Finding the biaxial strain in the (001) plane that gives BaSr3Pb4 (Cm) its desired volume per atom

Calculations with PBE, performed in VASP 6.6.1, are used to locate the biaxial strain in the (001) plane at which BaSr3Pb4 (Cm) has a volume per atom of 39.281 Å³, within 0.060 Å³. Calculations are available only at the following settings: -1, -0.5, 0, +0.5 and +1 %.

The search begins at +0.5 %, where the result is 38.988 Å³.

It is well established that stretching a crystal usually gives it more volume. As the current result was too low, the setting +1 % was the sensible next choice, and it returned 39.267 Å³.

That is close enough to the target of 39.281 Å³, so the search stops after two runs.